Using r2SCAN in the unnamed plane-wave code, we look for the pressure that brings the band gap of Ga2InBN4 (P3m1) to 1.408 eV, within 0.007 eV. The set of allowed settings is limited to 0, 4, 8 and 12 GPa.

We start at 0 GPa. This gives 1.264 eV. The first run was made at an extreme setting, and the result was below the target. This leaves settings on one side only. We therefore try 4 GPa next and obtain 1.321 eV.

The direction is right and the step too small. The next run, at 12 GPa, gives 1.407 eV. This meets the tolerance, and the search finishes.